### A crystal with a prescribed longitudinal speed of sound from among crystals that contain silicon

Among 11 crystals that contain silicon, I looked for one with a longitudinal speed of sound of 6.94 km/s within 0.10 km/s, calculating the longitudinal speed of sound with PBE in the unnamed code for one candidate at a time. The following table gives the previously calculated mean nearest-neighbour distance for each candidate.

```
candidate       structure  mean nearest-neighbour distance (Å)
Pd2SiGe            P4/mmm                                2.700
Si6GeSn2C3             Cm                                2.082
ZrSi2                Cmcm                                2.584
WMoSi2Ge2            Cmmm                                2.644
In4SiGe3O14          R-3m                                1.938
WSi2               I4/mmm                                2.612
YScSi2O7               C2                                1.739
SiGe             wurtzite                                2.419
TiNiSi       half-Heusler                                2.415
SiGe                 Imm2                                2.395
HfPdWSi              Pmmm                                2.740
```

For crystals that contain silicon, previous results indicate that the longitudinal speed of sound is mostly lower when the mean nearest-neighbour distance is larger. This guided my selection.

I started the search with SiGe (wurtzite), whose longitudinal speed of sound came out as 6.24 km/s.

Since the result is below the target, the next candidate was Si6GeSn2C3, with a smaller mean nearest-neighbour distance of 2.082 Å. This gave 6.87 km/s.

This agrees with 6.94 km/s within the tolerance, so no further candidates needed to be examined.